### Screening crystals that contain platinum for a wanted formation energy

This search covers 12 crystals that contain platinum and looks for a formation energy of -1.11 eV/atom within 0.03 eV/atom, using SevenNet-0+D3(BJ) as implemented in SevenNet for one candidate after another. From earlier calculations we already know the mean nearest-neighbour distance of every candidate. Here they are:

| candidate | structure | mean nearest-neighbour distance (Å) |
|---|---|---|
| LaGd3Pt4Bi4 | P-43m | 2.90 |
| Rb2PtI6 | Fm-3m | 2.97 |
| Cs2PtI6 | Fm-3m | 2.99 |
| HfPtS4 | P2/m | 2.43 |
| HfPtSe4 | P2/m | 2.56 |
| CsRbPtI6 | F-43m | 2.98 |
| PtSn2S6 | C2/m | 2.47 |
| ZrPtSe4 | P2/m | 2.57 |
| PtSnSe2S2 | C2/m | 2.48 |
| PtS2 | CdI2 type | 2.40 |
| La3GdPt4Bi4 | P-43m | 2.93 |
| PtSn2SeS5 | Cm | 2.47 |

To pick candidates we lean on earlier results for crystals that contain platinum: those with a larger mean nearest-neighbour distance mostly have a lower formation energy.

We start with PtSn2S6, which gives -0.49 eV/atom. To bring the value down we choose a larger mean nearest-neighbour distance: Cs2PtI6 has 2.99 Å and gives -1.15 eV/atom. A linear estimate from the last two results points to a mean nearest-neighbour distance of about 2.96 Å. The closest remaining candidate is Rb2PtI6, at 2.97 Å. It gives -1.12 eV/atom. That meets the target of -1.11 eV/atom within the tolerance, and the search stops here.